Screening of crystals of two elements for electronic permittivity

Calculations with r2SCAN+D3(BJ)-ATM in the unnamed plane-wave code are used to search 15 crystals of two elements for an electronic permittivity of 3.554, within 0.100. One candidate is calculated at a time.

The following table summarises the band gap of the candidates, taken from earlier calculations.

```
candidate  structure  band gap (eV)
GaS           P6_3mc            1.9
BN          wurtzite            5.7
HfO2          P2_1/c            4.6
NaH        rock salt            4.4
CO2            I-42d            8.6
V2O5            Pmmn            2.1
LaCl3         P6_3/m            4.4
GaN         wurtzite            2.4
GeO2          rutile            2.6
AlS           P6_3mc            1.8
Ge3N4          Fd-3m            2.7
CdS         wurtzite            1.7
NaI        rock salt            4.5
CaO        rock salt            4.2
SnS2        P4_2/nmc            1.4
```

For crystals of two elements, earlier results indicate that the electronic permittivity is mostly lower where the band gap is larger. This trend is used to select the next candidate.

The initial candidate is GeO2, which gives 3.991. The result lies above the target, so CaO is taken next because of its larger band gap of 4.2 eV. It gives 3.526. The search is therefore complete, with this crystal as the result after two runs.